Using MACE-MPA-0 in MACE 0.3.16, we search for the pressure at which the lattice parameter c of HfTi6C7 (R-3m) equals 53.05 Å to within 0.03 Å. Here the choice is limited: a run can be performed at 0, 4, 8 and 12 GPa, and at no other setting.

The search opens with a run at 4 GPa, which gives 52.81 Å.

To correct a value that is too low, we use the fact that pressure usually shortens the lattice parameters. It points to 0 GPa as the next setting, for which we find 53.05 Å.

That falls within the tolerance, so no further runs are needed, and the search is complete after two runs.